Which of the crystals that contain chromium reaches a target maximum zone-centre phonon frequency without LO shift

Which of 10 crystals that contain chromium has a maximum zone-centre phonon frequency without LO shift of 561.1 cm⁻¹, within 8.0 cm⁻¹? The maximum zone-centre phonon frequency without LO shift is calculated for one candidate at a time, with SevenNet-l3i5 in SevenNet.

Below, the bulk modulus of each candidate is given as found in earlier calculations.

```
candidate	structure	bulk modulus (GPa)
CrWSi4	C2/m	209.1
ZnCrSi	C2	122.6
CrMo3N4	P-3m1	347.1
TaCrN2	P-3m1	246.6
NbCrWN3	R32	262.7
Ta4CrC5	R-3m	284.6
Zr2HfCrN4	R3m	205.4
Ti2NbCr2N5	R3m	272.2
Cr3WMo2N6	Cm	267.3
ZrCr3N4	R-3m	263.9
```

Earlier results indicate that, for crystals that contain chromium, the maximum zone-centre phonon frequency without LO shift is mostly higher where the bulk modulus is higher. The choice of candidates follows this pattern.

The first candidate is Ti2NbCr2N5, and its maximum zone-centre phonon frequency without LO shift comes out as 651.4 cm⁻¹. Since the value is too high, we turn to CrWSi4, with a lower bulk modulus of 209.1 GPa. The result is 452.1 cm⁻¹. A linear estimate based on the last two results points to a bulk modulus of about 243.6 GPa, and TaCrN2, the nearest remaining candidate at 246.6 GPa, yields 466.5 cm⁻¹. The result lies below the target. The next candidate therefore has a higher bulk modulus: Cr3WMo2N6, at 267.3 GPa, which gives 659.8 cm⁻¹. A linear estimate from the last two results places the target near a bulk modulus of 256.7 GPa. The closest remaining candidate is NbCrWN3 (262.7 GPa), which yields 565.4 cm⁻¹. This crystal is the one that was looked for, and the search ends here.